For a set of 10 crystals of space group I4/m, a candidate with a density of 7.283 g/cm³, within 0.100 g/cm³, was sought. The calculations were performed with SIESTA and PBEsol, one candidate at a time.

Values of the mean atomic mass, available for all candidates beforehand, are collected below.

\begin{tabular}{lr}
\hline
candidate & mean atomic mass (u) \\
\hline
Sr2TiMoO6 & 42 \\
Sc2ZnGeO6 & 32 \\
Sr2MgReO6 & 48 \\
Nb5Te4 & 108 \\
Ba2CaWO6 & 59 \\
Ag4TeSe5 & 95 \\
Cu4TeSe5 & 78 \\
Ti5Te4 & 83 \\
Sr2HfSnO6 & 57 \\
Au4TeSe5 & 131 \\
\hline
\end{tabular}

Earlier results for crystals of space group I4/m show that those with a higher mean atomic mass mostly have a higher density. This trend was used to guide the choice of candidates.

Initially, Sc2ZnGeO6 was calculated, and its density was found to be 5.159 g/cm³. A crystal with a higher mean atomic mass was required, since the result was too low. For Ti5Te4, with 83 u, the calculation yielded 6.577 g/cm³. A straight line through the last two results put the target at a mean atomic mass of about 108 u. Of the candidates left, Nb5Te4 came nearest, at 108 u, and gave 8.286 g/cm³. According to a linear estimate, the target corresponded to a mean atomic mass of about 93 u. The next candidate was Ag4TeSe5 (95 u), which gave 7.323 g/cm³. With this value, the crystal sought was found, and no further candidates were examined.